I am looking for the shear strain between [010] and [001] at which the mean nearest-neighbour distance of Ni3Cu3Sn2 (Pmm2) comes to 2.5611 Å (within 0.0010 Å), using PET-OMAD-S in UPET. I have set up calculations at 0, +1.5, +3 and +4.5 % only. Settings between these values are not possible.

I started at 0 %, which gives 2.5686 Å. Since the first value, taken at one end of the available settings, was too high, the remaining candidates all lie on a single side. Next comes +3 %, and it gives 2.5539 Å.

On a linear estimate through the last two runs, the target lies at about +1.5 %. I used +1.5 %, the nearest available, and obtained 2.5617 Å. This is within the tolerance, so I stopped the search after three runs.